## Matching a desired minimum direct gap within a set of crystals that contain silicon

Our question is which of 14 crystals that contain silicon has a minimum direct gap equal to 2.46 eV, within a tolerance of 0.20 eV. We answer it by calculating one candidate at a time, with r2SCAN in VASP.

Before we begin, it is helpful to see the volume per atom of each candidate. The values in the table come from earlier calculations.

<table>
<tr><th>candidate</th><th>structure</th><th>volume per atom (Å³)</th></tr>
<tr><td>ZrHfSi2O8</td><td>Cm</td><td>12.1</td></tr>
<tr><td>Si3SnO8</td><td>C2</td><td>15.1</td></tr>
<tr><td>SiSn</td><td>P6_3mc</td><td>27.2</td></tr>
<tr><td>SiC7</td><td>P3m1</td><td>6.8</td></tr>
<tr><td>Hf3Si3N8</td><td>Imm2</td><td>11.1</td></tr>
<tr><td>Si3Ge5Sn2</td><td>Imm2</td><td>23.9</td></tr>
<tr><td>Zr2HfSiO8</td><td>C2/m</td><td>11.4</td></tr>
<tr><td>Si4Se7S</td><td>C2</td><td>25.9</td></tr>
<tr><td>Si2Ge</td><td>Imma</td><td>20.9</td></tr>
<tr><td>Si2GeN4</td><td>R3m</td><td>8.8</td></tr>
<tr><td>HfSi2PbO8</td><td>P3</td><td>20.9</td></tr>
<tr><td>Zn2Si2SbAsP2</td><td>P1</td><td>21.4</td></tr>
<tr><td>HfSiO4</td><td>I4_1/a</td><td>9.6</td></tr>
<tr><td>Si3Sn3N8</td><td>P-6</td><td>13.1</td></tr>
</table>

To choose among the candidates, we can draw on earlier results for crystals that contain silicon. In these, crystals with a larger volume per atom mostly have a smaller minimum direct gap.

The first candidate is SiSn, with a calculated minimum direct gap of 0.61 eV.

This is too low, so we next choose a crystal with a smaller volume per atom: Si2Ge, whose volume per atom is 20.9 Å³. It gives 1.18 eV.

If we draw a straight line through the last two results, we expect the target near a volume per atom of 6.8 Å³. The closest remaining crystal is SiC7 (6.8 Å³), which yields 3.71 eV.

From a straight line through the last two results we estimate a volume per atom of about 13.8 Å³. The best match among the remaining crystals is Si3Sn3N8 (13.1 Å³), for which we find 1.92 eV.

A linear estimate from the last two results suggests a volume per atom of roughly 11.2 Å³. Among those left, Hf3Si3N8 is the nearest, at 11.1 Å³. Its result is 2.54 eV.

Since the value lies within the tolerance, this is the crystal we set out to find. In total the search required five runs.